# Selection by minimum direct gap among crystals of space group Fm-3m

Among 9 crystals of space group Fm-3m, one with a minimum direct gap of 4.55 eV, within 0.10 eV, is sought. Candidates are calculated one at a time with WC in Elk 10.4.9. Geometries come from a prior relaxation with r2SCAN.

Known mean atomic mass of the candidates:

```
candidate   mean atomic mass (u)
BiF3                          66
Cs3As                        118
SbF3                          45
Cs3Bi                        152
Cs2LiYCl6                     57
Cs2LiLaCl6                    62
AsF3                          33
Cs3Sb                        130
Cs2LiLaI6                    117
```

In earlier results for crystals of space group Fm-3m, the minimum direct gap is mostly smaller where the mean atomic mass is higher. Candidates are chosen accordingly.

Starting with Cs2LiYCl6 gives 4.83 eV.

Too high. Next is BiF3, whose mean atomic mass is higher at 66 u, giving 4.21 eV.

A straight line through the last two results puts the target at a mean atomic mass of about 61 u. Of those left, Cs2LiLaCl6 comes nearest (62 u) and gives 4.53 eV.

This crystal meets the target 4.55 eV within the tolerance and ends the search after three runs.